Finding a crystal with a given Young's modulus among crystals that contain tungsten

Among 12 crystals that contain tungsten, one with a Young's modulus of 122.5 GPa, within 10.0 GPa, was to be found. Candidates were calculated one at a time with PET-OMAD-S in UPET 0.3.1. The table below gives the formation energy for each candidate, as obtained in earlier calculations.

```
candidate     structure  formation energy (eV/atom)
Ta2W3C2N3          P3m1                       -0.69
HfAlWC            P-6m2                       -0.41
TiW4               I4/m                       -0.07
HfWSi              Ima2                       -0.48
Ta2WN3            P-62m                       -1.10
TiTaAlW           F-43m                       -0.09
Ti2W2CN            Imm2                       -0.68
ZrWGe              Ima2                       -0.28
Mg3W2              Fmmm                        0.45
TaWMo2Si4Ge4       Imm2                       -0.34
ZrNbW              Imma                       -0.03
TaNbWC3            I4mm                       -0.37
```

The candidates were chosen with the help of earlier results for crystals that contain tungsten, in which a higher formation energy mostly goes together with a lower Young's modulus.

The search was started with HfWSi, which gave 239.1 GPa.

The result exceeded the target, and TiTaAlW, whose formation energy was -0.09 eV/atom, was chosen for its higher formation energy. It gave 117.5 GPa.

The tolerance is met, so this is the crystal that was being looked for.